We ask at which biaxial strain in the (001) plane the strain normal to the plane of Sc3Al2InN6 (Cm) reaches 0.305 %, within 0.060 %, and answer with PBEsol calculations in VASP 6.6.1. Here the calculation accepts only a few settings, namely -1.5, -0.75, +0.75 and +1.5 %.

Our first setting is +1.5 %. It gives −0.634 %. The value so far is too low. Since a crystal that is stretched in a plane usually gets thinner across it, we move to −0.75 %, which gives 0.320 %. We are now within the tolerance, so no further run is needed. The search takes two runs in total.